Biaxial strain in the (0001) plane as a means of setting the minimum direct gap of Al4GaAs4P (R3m)

The aim here is to find the biaxial strain in the (0001) plane for which Al4GaAs4P (R3m) has a minimum direct gap of 1.152 eV, within 0.020 eV, using PBEsol calculations in VASP 6.6.1. All structures used here were relaxed beforehand with PBE. Runs are limited to -2, -1, 0, +1 and +2 %, and no intermediate settings are available.

The first run, at +1 %, gives 1.089 eV. As the result is too low and the direction of change is not yet known, a second calculation follows at +2 %. It yields 0.926 eV.

Since the last step moved away from the target, the next setting is 0 %, in the opposite direction. The result is 1.189 eV. Between the neighbouring settings 0 % and +1 % the result passes the target of 1.152 eV, but neither of them falls within the tolerance. Of the two, 0 % comes closest, with 1.189 eV. Interpolating linearly, the target would be reached at about +0.4 %.